At which share of Si replaced by C does the Poisson's ratio of Si (diamond) reach 0.146, within 0.004? We answer this with LDA calculations in SIESTA. Runs can be performed at 0, 62.5, 75 and 100 %, but not at any intermediate setting.

We start at 100 %, which gives 0.084.

Starting from an extreme setting, the first result came out too low. This leaves the settings on one side only, and the next run, with 62.5 %, yields 0.158.

The target lies between the results at 62.5 % and 100 %, so we try 75 % in between, which gives 0.147.

This is within the tolerance, so the search ends here after three runs.

The runs are gathered in the table that follows, in the order they were performed.

| share replaced (%) | Poisson's ratio |
|---|---|
| 100 | 0.084 |
| 62.5 | 0.158 |
| 75 | 0.147 |